For 11 crystals of space group P4/mmm that contain sulfur, the lattice parameter a is calculated successively with LDA in GPAW 26.7.0 until one is found with a value of 3.9816 Å, within 0.0200 Å.

For all candidates, the mean atomic mass is available beforehand and appears in the table that follows.

```
candidate     mean atomic mass (u)
BaNbSO2                      58.86
GeSnSeS                      75.59
Mg3ZnS4                      33.32
Ge4Se3S                      69.94
CaTiSO2                      30.40
CaNbSO2                      39.41
SrNbSO2                      48.92
Sn2SeS                       87.11
HgSnS2                       95.86
GaCuS2                       49.35
Sn2Pb2TeSe2S                121.18
```

Prior results for crystals of space group P4/mmm that contain sulfur suggest that the lattice parameter a is mostly larger where the mean atomic mass is higher, and the search makes use of this relation.

The first calculation concerns Mg3ZnS4 and yields a lattice parameter a of 3.5995 Å. The value lies below the target. The next candidate is therefore Sn2SeS, with a higher mean atomic mass of 87.11 u, and its calculation yields 4.0937 Å. According to a straight line through the two most recent results, the target corresponds to a mean atomic mass of about 74.91 u. The candidate closest to this value is GeSnSeS, with 75.59 u, and it produces 3.9914 Å. The value lies within the tolerance of the target, and the crystal sought has been identified after three runs.